# Tuning the width of the top valence band of BeS (zinc blende) by isotropic strain

Question: at which isotropic strain does the width of the top valence band of BeS (zinc blende) reach 3.49 eV, within 0.02 eV? Calculations with r2SCAN in the unnamed plane-wave code answer it. The set of possible settings is fixed. It consists of -3, -2.5, -2, -1.5, -1, -0.5 and 0 %.

The first run is at -2 %. It gives 3.66 eV. The result exceeds the target. To find the direction, a second run is made at -0.5 %. Result: 3.43 eV. The last two runs define a straight line. It hits the target near -0.89 %. The run at -1 %, the nearest setting, gives 3.50 eV. The result is close enough to the target 3.49 eV. No further run is needed.